The minimum direct gap of Si (diamond) is to be brought to 1.130 eV, within 0.070 eV, by choosing the thickness of a hydrogen-capped film with (001) faces. Calculations use PBE in Quantum ESPRESSO. Only the settings 4.1, 6.8, 9.5 and 12.2 Å are available for calculation.

A first calculation at 6.8 Å gives 1.693 eV.

The value is too high. The direction is not yet known, so a further run is made at 9.5 Å. It yields 1.320 eV.

The direction was right, but the step was short. At 12.2 Å, further on, the result is 1.119 eV.

The target is met within the tolerance. The search ends with this run.